**Tuning the strain normal to the plane of Si3N4 (P6_3/m) by biaxial strain in the (0001) plane**

This brief looks for the biaxial strain in the (0001) plane at which Si3N4 (P6_3/m) has a strain normal to the plane of -0.598 %, to within 0.060 %. The calculations use PBE+D3 and are run with CP2K. For reference, the available settings are -1.6, -0.8, +0.8 and +1.6 %, and no others.

A first run is made at +0.8 %. The result is -0.296 %.

The current value is too high. From physics, a crystal that is stretched in a plane usually gets thinner across it, so the search steps to +1.6 %. This gives -0.565 %. With this, the target of -0.598 % is reached within the tolerance, and no further runs are needed.